At which pressure does Zn3CdTe2Se2 (Pm) have a band gap of 1.427 eV, within 0.006 eV? We answer this question with HSE06@PBE calculations in GPAW. The crystal structures come from an earlier relaxation with r2SCAN. We can only run the calculations at 0, 0.5, 1 and 1.5 GPa.

We start at 0 GPa and obtain 1.376 eV. I start at one end of the range, and the result falls short. This leaves settings on one side only. With 0.5 GPa, the value becomes 1.408 eV. A linear estimate from the last two points puts the target at about 0.80 GPa. The closest setting available is 1 GPa, and it yields 1.439 eV. The target of 1.427 eV lies between the results for 0.5 GPa and 1 GPa, two neighbouring settings, but neither result falls within the tolerance. The closest is 1 GPa, with 1.439 eV. A straight line between the two results reaches the target at about 0.81 GPa.